Screening crystals of space group I-4 by mean nearest-neighbour distance

We search 11 crystals of space group I-4 for a mean nearest-neighbour distance of 2.48 Å, within 0.03 Å. Each candidate is calculated in turn with PET-MAD-S 1.6 in UPET.

We already have the mean atomic mass for every candidate, as follows.

```
candidate   mean atomic mass (u)
Ag2GePbS4                   78.0
AlInCdTe4                  109.2
ZnCu2SiS4                   43.6
Mg2AlAgS4                   39.0
ZrHfSiGeO8                  41.5
GaAg2BS4                    53.1
NaLiGa2S4                   37.2
Al2AsPO8                    24.0
CuAgHgGeS4                  71.6
ZnCdSi2As4                  66.7
ZnCdSn2As4                  89.4
```

The choice is guided by earlier results for crystals of space group I-4. In these, the mean nearest-neighbour distance is mostly larger where the mean atomic mass is higher.

First candidate: ZrHfSiGeO8. Result: 1.78 Å. This is too low. A crystal with a higher mean atomic mass is next: AlInCdTe4, with 109.2 u. It gives 2.69 Å. A linear estimate from the last two results gives a mean atomic mass of about 93.6 u. The closest remaining candidate is ZnCdSn2As4 (89.4 u), which gives 2.53 Å. Drawing a straight line through the last two results gives a mean atomic mass near 83.2 u. Next is Ag2GePbS4, with 78.0 u. It gives 2.40 Å. The search stopped after four runs. According to the results and the search rule, the wanted mean atomic mass lies between 78.0 u and 89.4 u. No untried candidate has a mean atomic mass in this range. The closest result was 2.53 Å, for ZnCdSn2As4.